Which of the crystals of space group P4/mmm had the wanted mean nearest-neighbour distance

To find which of 10 crystals of space group P4/mmm reached a mean nearest-neighbour distance of 2.4923 Å, within 0.0060 Å, candidates were calculated singly with MEAM in LAMMPS.

Before the search, the mean atomic mass was on hand for all candidates:

```
candidate  mean atomic mass (u)
CoPd                      82.68
Fe8Co7Ni                  57.37
Fe9Co5Ni2                 57.17
FeNi                      57.27
CoCu                      61.24
Mn2FeNi9                  57.83
Al4CoNi3                  42.87
Al2CoNi                   42.90
CoNi                      58.81
CoPt                     127.01
```

Previous calculations on crystals of space group P4/mmm had shown a tendency for the mean nearest-neighbour distance to be larger when the mean atomic mass was higher. That tendency guided which candidate came next. The search began with Fe9Co5Ni2, which gave 2.4613 Å. Since the value was below the target, CoCu was tried next, with a higher mean atomic mass of 61.24 u. The result was 2.5341 Å. With the result too high, the next pick was FeNi, whose mean atomic mass was lower at 57.27 u. It gave 2.4894 Å. This crystal met the target, and the search ended there.